A target minimum direct gap among crystals of space group R3

Our search covers 13 crystals of space group R3. The target is a minimum direct gap of 3.63 eV with a tolerance of 0.10 eV. Each step is one calculation with r2SCAN in the unnamed code. For every candidate, the mean nearest-neighbour distance is already known from earlier calculations. Here they are.

| candidate | mean nearest-neighbour distance (Å) |
|---|---|
| Al7As6P | 2.43 |
| Si11Sn | 2.37 |
| La4Y2O9 | 2.34 |
| HfTiGaCuO6 | 1.94 |
| ZnCdSn2O6 | 2.06 |
| LiNbSbHO6 | 1.74 |
| Li2NbVO6 | 1.84 |
| ScAlBi2O6 | 2.03 |
| YAl3O6 | 1.90 |
| Sc2AlBiO6 | 2.00 |
| LuGaIn2O6 | 2.05 |
| LuScAlBiO6 | 2.02 |
| LiTi2BiO6 | 1.93 |

A trend from earlier results guides the choice. Among crystals of space group R3, those whose mean nearest-neighbour distance is larger mostly have a minimum direct gap that is smaller.

We start the search with ScAlBi2O6 and obtain 2.15 eV.

We are below the target, so the next crystal should have a smaller mean nearest-neighbour distance. LiNbSbHO6 fits, with 1.74 Å, and gives 3.63 eV.

The result lies within the tolerance, so we have found the crystal we wanted after two runs.